The task was to identify, among 13 crystals of space group I-4, a crystal with a shear modulus of 62.77 GPa ± 4.00 GPa. I calculated candidates one by one using SevenNet-l3i5 in SevenNet. Earlier calculations provide the mean nearest-neighbour distance for all candidates. I list them here.

```
candidate   mean nearest-neighbour distance (Å)
Si4SnC5                                   1.926
Sc2CdTe4                                  2.818
Ga2CuAuSe4                                2.468
Ga2CdGeN4                                 1.966
Si4PbC5                                   1.930
YNbGe2O8                                  1.857
InAg2BS4                                  2.186
Si4GeC5                                   1.907
ZnIn2S4                                   2.411
ZrSi4C5                                   1.916
SrCaMo2O8                                 1.930
HfSi4C5                                   1.913
LiGa2CuSe4                                2.458
```

For crystals of space group I-4, earlier results show that a larger mean nearest-neighbour distance mostly goes with a lower shear modulus, and I choose the next candidate on that basis. I started with ZnIn2S4 and obtained 16.75 GPa. To bring the value up, I picked InAg2BS4, with a smaller mean nearest-neighbour distance (2.186 Å), and got 16.24 GPa. Against the rule of thumb, InAg2BS4 moved away from the target. Since the mean nearest-neighbour distance does not decide everything, I carried on. Since the value falls short of the target, I took YNbGe2O8, whose mean nearest-neighbour distance is smaller at 1.857 Å. The result was 64.73 GPa. That matches the target of 62.77 GPa within the tolerance, so this is the crystal I was after.